### Which of the crystals that contain phosphorus has the wanted maximum zone-centre phonon frequency without LO shift

The aim is to find, among 10 crystals that contain phosphorus, one whose maximum zone-centre phonon frequency without LO shift comes to 385 cm⁻¹, within 20 cm⁻¹. I ran vdW-DF-C09 in SIESTA for one candidate at a time. From earlier calculations I already have the bulk modulus of every candidate. They are listed here:

| candidate | structure | bulk modulus (GPa) |
|---|---|---|
| Mg3P2 | P-3m1 | 62.9 |
| AlPSe4 | I-4 | 29.6 |
| Al2PN | R3m | 110.8 |
| GaBP2 | P3m1 | 106.2 |
| AlP | wurtzite | 82.6 |
| GaBP2 | R3m | 108.8 |
| LiZnP | half-Heusler | 70.9 |
| SrGa2P2 | P6_3/mmc | 64.4 |
| Li2SbPO6 | R-3 | 165.6 |
| B2PN | P-6m2 | 105.9 |

The choice of candidates follows earlier results for crystals that contain phosphorus: there, those whose bulk modulus is higher mostly have a maximum zone-centre phonon frequency without LO shift that is higher as well.

1. The first candidate was SrGa2P2. Its maximum zone-centre phonon frequency without LO shift came out as 315 cm⁻¹.
2. Since the result was too low, the next candidate needed a higher bulk modulus. I chose LiZnP, with 70.9 GPa, and got 383 cm⁻¹.

The value is close enough to 385 cm⁻¹, so this crystal is the one I wanted, found after two runs.